At what share of Hg replaced by Cd does the density of HgO (Pnma) come to 8.9 g/cm³, within a tolerance of 0.1 g/cm³? This is settled by calculations at the rVV10 level in the unnamed code. Calculations are, however, available only at 0, 25, 50, 75 and 100 %, so the answer must be drawn from these settings alone.

A first calculation at 0 % produces 10.5 g/cm³. At the extreme setting tried first, the value came out too high. This leaves only the settings on one side of it, and of these 50 % is the next to be tried, yielding 9.9 g/cm³.

Since the previous step fell short, the setting is advanced to 75 %, where the result is 8.9 g/cm³. This agrees with the target of 8.9 g/cm³ to within the tolerance, and the search ends after three runs.